Finding the biaxial strain in the (0001) plane that gives WTeS (P-6m2) a target mean nearest-neighbour distance

The task is to find the biaxial strain in the (0001) plane that gives WTeS (P-6m2) a mean nearest-neighbour distance of 2.553 Å, to within 0.001 Å. The runs use LDA in SIESTA. Calculations are available only at the following settings: -2.4, -1.2, 0, +1.2 and +2.4 %.

The first run, at 0 %, gives 2.567 Å. The value so far is too high. Since stretching a crystal usually moves its atoms apart, the next run moves to -1.2 %, which gives 2.560 Å. A straight line through the last two runs reaches the target at about -2.4 %. The nearest available setting is -2.4 %, which gives 2.554 Å. The search is complete, since the result now meets the target of 2.553 Å within the tolerance. It used three runs.